To find the strain along [1-100] under uniaxial stress for which the band gap of AlIn2As3 (P3m1) equals 0.659 eV within 0.009 eV, we run a series of G0W0@PBE calculations in VASP. We used crystal structures relaxed earlier with PBEsol. The calculations are limited to a fixed set of settings, namely -3, -2, -1 and 0 %.

The first run, at -1 %, gives 0.801 eV. Since the result is too high and the direction is not yet known, a second run at -2 % is needed. It yields 0.748 eV. From a linear estimate based on the last two runs, the target lies at about -3.7 %. Running at -3 %, the nearest available setting, yields 0.660 eV. The result falls within the tolerance, which completes the search in three runs.